Here we search for the pressure that brings the band gap of Sr2H2BrCl (P4mm) to 5.10 eV within 0.06 eV, using G0W0@LDA in ABINIT 10.8.3. The structures used here had already been relaxed with another method, PBEsol. We can only run the calculation at the following settings: 0, 4, 8, 12 and 16 GPa.

We start at 0 GPa and obtain 5.98 eV.

The first run used a setting at one end of the range, and its value came out too high. That leaves only settings on one side, so the next run uses 4 GPa, which gives 5.60 eV.

Drawing a straight line through the last two points, we expect the target at about 9.3 GPa. At 8 GPa, the nearest setting we can use, the result is 5.26 eV.

We keep going the same way, to 16 GPa, and obtain 4.68 eV.

A straight line through the last two runs reaches the target at about 10.2 GPa. The nearest setting available is 12 GPa, and it gives 4.96 eV.

The target of 5.10 eV falls between the results for 8 GPa and 12 GPa, but both miss it by more than the tolerance. Of the two, 12 GPa is closer, giving 4.96 eV. Interpolating linearly between them, we would reach 5.10 eV at about 10.1 GPa.